Determination of the pressure that gives Ru3Mo3P2 (Pm) a specified lattice parameter b

The aim is to determine at which pressure the lattice parameter b of Ru3Mo3P2 (Pm) reaches 2.9580 Å, within 0.0020 Å. This is addressed with calculations at the PET-MAD-S 1.6 level in UPET 0.3.1. Calculations are available only at 0, 2, 4 and 6 GPa.

At 6 GPa, the starting point, the calculation gives 2.9284 Å. So far the result is too low. It is known that pressure usually shortens the lattice parameters. The search therefore moves to 2 GPa, and the result there is 2.9482 Å. On a linear estimate from the last two points, the target would be met at about 0.0 GPa. A run at 0 GPa, the nearest setting available, gives 2.9587 Å. The result meets the target of 2.9580 Å within the tolerance, so the search stops after three runs.